Our question: which of 11 films with (11-20) faces has a surface energy of 0.44 J/m², within 0.10 J/m²? We calculate the surface energy for one candidate at a time, with r2SCAN in the unnamed plane-wave code.

The table below lists the mean nearest-neighbour distance for each candidate. These values come from earlier calculations.

| candidate | crystal structure | film | mean nearest-neighbour distance (Å) |
|---|---|---|---|
| YTaC2(11-20) | R-3m | 8.1 Å | 2.2145 |
| GeSn4Te4Se(11-20) | R3m | 6.5 Å | 2.7718 |
| TiTaCN(11-20) | R3m | 4.6 Å | 2.0884 |
| VGe2(11-20) | P6_222 | 4.0 Å | 2.4736 |
| Sc2AlInN4(11-20) | R-3m | 4.7 Å | 2.0434 |
| ScNbC2(11-20) | R-3m | 9.6 Å | 2.1191 |
| CdHgTeS(11-20) | R3m | 4.5 Å | 2.5484 |
| YNbBe2Si2(11-20) | P-3m1 | 3.7 Å | 2.3571 |
| Al2O3(11-20) | R-3c | 9.6 Å | 1.8214 |
| W2SiGe(11-20) | P-6m2 | 4.7 Å | 2.4685 |
| RuO3(11-20) | P6_322 | 4.7 Å | 1.7475 |

We can use a trend seen in films with (11-20) faces. Those with a larger mean nearest-neighbour distance mostly have a lower surface energy.

1. Candidate one is ScNbC2(11-20), with a result of 3.03 J/m².
2. Above the target, so the next candidate should have a larger mean nearest-neighbour distance. CdHgTeS(11-20), at 2.5484 Å, gives 0.16 J/m².
3. From a straight line through the last two results, we expect the target near a mean nearest-neighbour distance of 2.5065 Å. Among those left, VGe2(11-20) is nearest, with 2.4736 Å. There we get 1.19 J/m².

So far, nothing fits. Our rule, applied to the results, narrows the mean nearest-neighbour distance to the range from 2.4736 Å to 2.5484 Å. We have no untried crystal in that range. The best we found was CdHgTeS(11-20), at 0.16 J/m².